Searching crystals of two elements for a target minimum direct gap

We are looking for a crystal among 10 crystals of two elements whose minimum direct gap is 4.65 eV, give or take 0.20 eV. Each candidate is calculated separately with optPBE-vdW in VASP. Earlier calculations give the mean nearest-neighbour distance for each of the candidates, as listed below.

| candidate | structure | mean nearest-neighbour distance (Å) |
|---|---|---|
| CaO | rock salt | 2.42 |
| CO | P2_13 | 1.14 |
| ZnS | P6_3mc | 2.37 |
| BeO | rock salt | 1.83 |
| MgO | rock salt | 2.12 |
| SrO | rock salt | 2.60 |
| PdSe2 | P2_1/c | 2.46 |
| BeO | P4_2/mnm | 1.63 |
| BaO | rock salt | 2.79 |
| CO2 | P4_2/mnm | 1.18 |

We can use a trend from earlier results here. For crystals of two elements, those with a larger mean nearest-neighbour distance mostly have a smaller minimum direct gap.

Our first candidate, BaO, gives a minimum direct gap of 2.16 eV. We are below the target. The next crystal, MgO, has a smaller mean nearest-neighbour distance (2.12 Å) and gives 4.73 eV. That matches the target within the tolerance, and the search ends with this crystal.